### Finding the pressure at which Sc2ZnSiO6 (I4/m) reaches a target minimum direct gap

For Sc2ZnSiO6 (I4/m), the aim is to find the pressure at which the minimum direct gap comes to 2.16 eV, within 0.01 eV, using LDA calculations in the unnamed plane-wave code. Only the settings 0, 2, 4 and 8 GPa were available for the runs.

First, 0 GPa is tried, giving 2.21 eV. A value that is too high at an end of the range leaves just one direction to go. So the search moves to 2 GPa. This run gives 2.18 eV. Drawing a straight line through the last two results puts the target at about 3.3 GPa, so the next run is at 4 GPa, the nearest setting available. It gives 2.15 eV. Since this result is close enough to the target of 2.16 eV, the search ends.